Candidates: 13 crystals that contain tin. Target: a mean nearest-neighbour distance of 1.93 Å, within 0.05 Å. Method revPBE, code GPAW, one candidate per run. The mean atomic mass of each candidate is already known and is listed below.

```
candidate	structure	mean atomic mass (u)
Pd3Sn	Cu3Au type	109
CoNi2Sn	F-43m	74
MgSnTe2	P4/mmm	100
Ni2AgSn	F-43m	86
Ni2PdSn	F-43m	86
Ti3Sn	Cu3Au type	66
ZrTiSn2O6	P4mm	47
SnO2	rutile	50
Si6GeSn	R3m	45
SnPbO3	cubic perovskite	75
SiSn3O8	Cmmm	43
SnSe	NiAs type	99
SnO2	Fd-3m	50
```

Earlier results for crystals that contain tin show that those with a higher mean atomic mass mostly have a larger mean nearest-neighbour distance. This guides the choice.

1. First calculated: SnO2 (rutile), at 2.09 Å.
2. This is too high, so the next candidate has a lower mean atomic mass: SiSn3O8, with 43 u. It gives 1.94 Å.

This crystal meets the criterion, so no further candidates are checked.